This search looked for a density of 2.31 g/cm³, within 0.30 g/cm³, among 11 crystals of space group P-1. The density was computed candidate by candidate with PET-OMAD-S in UPET. Each candidate's mean atomic mass was available in advance and is tabulated here.

```
candidate      mean atomic mass (u)
ZrHfPb4                       183.1
CuWO4                          51.9
CaC2                           21.4
Sc3Al2InN6                     32.3
ZrTiSi4                        41.9
K4PbO4                         47.5
V2GaBiO8                       42.4
Hf4ZnAl2Ga4Ag                 101.7
Na4SnO4                        30.5
Na4GeO4                        25.4
Na4PbO4                        40.4
```

Earlier data on crystals of space group P-1 linked a higher mean atomic mass with a higher density in most cases. This relation, limited to crystals of space group P-1, directed the search. The first candidate was ZrTiSi4, with a calculated density of 4.57 g/cm³. Too high. A lower mean atomic mass was sought, and CaC2, at 21.4 u, gave 2.29 g/cm³. It matched 2.31 g/cm³ within the tolerance, which identified it as the crystal looked for. The search took two runs.